Which of 16 crystals of three elements has a volume per atom of 14.177 Å³, to within 0.700 Å³? Calculations with PBE in VASP 6.6.1, one candidate at a time, answer this. For every candidate, the mean atomic mass is known in advance and is listed below.

| candidate | structure | mean atomic mass (u) |
|---|---|---|
| NbMoSi4 | Cmme | 50.2 |
| HfMo3N4 | P-3m1 | 65.3 |
| IrRuO3 | R3c | 68.3 |
| CrWO6 | P4/mmm | 41.5 |
| Tm3V2Ga6 | Pmmn | 93.4 |
| Mn21Al2B6 | Fm-3m | 43.9 |
| Zn2TeS | R3m | 72.6 |
| Ti6V2C5 | R-3m | 34.5 |
| Pt3Bi2Se2 | I2_13 | 165.9 |
| MgZnTe2 | P3m1 | 86.2 |
| LaAl3Co2 | Cmcm | 56.3 |
| Co3NiSi8 | Cmmm | 38.3 |
| Sb2AsP | R3m | 87.4 |
| DyPtBi | half-Heusler | 188.9 |
| Mg3SnSe4 | Pm-3m | 63.4 |
| BaCaF4 | P4/mmm | 42.2 |

In earlier work on crystals of three elements, the volume per atom has generally been larger where the mean atomic mass is higher, so we pick candidates with that in mind.

The search begins with CrWO6, giving 13.126 Å³. The result is too low. Choosing a higher mean atomic mass, we take NbMoSi4, whose mean atomic mass is 50.2 u, and get 14.184 Å³. This crystal is the one sought, which ends the search after two runs.